## Finding the biaxial strain in the (0001) plane that gives MgZn2HgS4 (P3m1) the wanted mean nearest-neighbour distance

The goal is a mean nearest-neighbour distance of 2.421 Å for MgZn2HgS4 (P3m1), within 0.002 Å. We change the biaxial strain in the (0001) plane and calculate the mean nearest-neighbour distance with PBE, using VASP. Pick the setting from this list: -2.4, -1.2, 0, +1.2 and +2.4 %. Other values cannot be run.

First we calculate at -1.2 %. This gives 2.395 Å. With 0 % we get 2.404 Å. We chose this setting because the last value was too low and stretching a crystal usually moves its atoms apart. We draw a straight line through the last two results. It meets the target at about +2.3 %. We run at +2.4 %, the closest setting we have, and get 2.422 Å. This is close enough to 2.421 Å. We stop after three runs.

Here are all the runs, listed in the order in which they were done.

```
strain (%)  mean nearest-neighbour distance (Å)
-1.2                                      2.395
0                                         2.404
2.4                                       2.422
```